### Lattice parameter c of BaTiO3 (P4mm) as a function of pressure

This section finds, by PBEsol calculations in CP2K, the pressure at which the lattice parameter c of BaTiO3 (P4mm) comes within 0.007 Å of 4.056 Å. Calculations are available only at 0, 2, 4 and 8 GPa.

The first run, at 0 GPa, gives 4.100 Å. It is known that pressure usually shortens the lattice parameters. As the value so far is too high, the search continued with 4 GPa. The result was 4.015 Å. The straight line through the previous two results meets the target at roughly 2.1 GPa, so the next run is at 2 GPa, the closest setting available. It gives 4.052 Å. The deviation from the target 4.056 Å is within the tolerance, so the search stops here.